Which of 10 crystals of space group I-4m2 has a minimum optical phonon frequency of 30 cm⁻¹, within 3 cm⁻¹? The minimum optical phonon frequency is calculated with Stillinger-Weber in LAMMPS 22 Jul 2025 for one candidate at a time.

Listed below is the volume per atom of each candidate, taken from earlier calculations.

| candidate | volume per atom (Å³) |
|---|---|
| Hg5SeS4 | 25.7 |
| Cd3SeS2 | 25.8 |
| Hg3SeS2 | 26.1 |
| Zn3SeS2 | 20.9 |
| Cd2HgTe2Se | 31.7 |
| Hg7Se2S5 | 25.9 |
| Hg5Te4Se | 32.5 |
| Cd5Te2S3 | 28.2 |
| Zn3Te2S | 25.5 |
| Zn5Te3Se2 | 26.2 |

For crystals of space group I-4m2, earlier results indicate that the minimum optical phonon frequency is mostly lower where the volume per atom is larger. The search uses this as a guide. Calculated first, Hg3SeS2 gives 58 cm⁻¹. Too high a result calls for a larger volume per atom, and Cd5Te2S3, with 28.2 Å³, gives 51 cm⁻¹. Next, because the value is too high, comes Cd2HgTe2Se, whose volume per atom of 31.7 Å³ is larger. Its result is 54 cm⁻¹. Against expectation, Cd2HgTe2Se led away from the target, so factors besides the volume per atom matter. The search continues nonetheless. Next, because the value is too high, comes Hg5Te4Se, whose volume per atom of 32.5 Å³ is larger. Its result is 30 cm⁻¹. Since this is within the tolerance of the target value, this crystal is the one that was looked for, found after four runs.